The pressure at which Cs2SnCl6 (Fm-3m) reaches a given volume per atom

At what pressure does the volume per atom of Cs2SnCl6 (Fm-3m) come to 24.2 Å³, within 0.3 Å³? This is answered by calculations with PBEsol, carried out in VASP. Calculations exist at 0, 1.5, 3, 4.5 and 6 GPa. Settings in between were not run.

The search starts at 3 GPa, where the result is 26.3 Å³. So far the value is too high. It is known that pressure lowers the volume per atom. This points to 6 GPa as the next setting, and the run there gives 24.3 Å³. That lies close enough to the target of 24.2 Å³, so no further runs are needed.